# Dependence of the strain normal to the plane of Pb2Bi2Se5 (P-3m1) on biaxial strain in the (0001) plane

Calculations with rev-vdW-DF2 in Quantum ESPRESSO are used to find the biaxial strain in the (0001) plane at which Pb2Bi2Se5 (P-3m1) has a strain normal to the plane of -2.15 %, within 0.20 %. Calculations can be carried out at -2, -1, +1 and +2 % and at no other settings.

The search is started at -1 %, where 1.12 % is obtained. Because a crystal that is stretched in a plane usually gets thinner across it, and the value so far is too high, the search was moved to +2 %. A value of -2.23 % was found. With this, -2.15 % is reached within the tolerance, and no further setting is tried. Exactly -2.15 % is estimated, by interpolation, to be reached at about +1.93 %.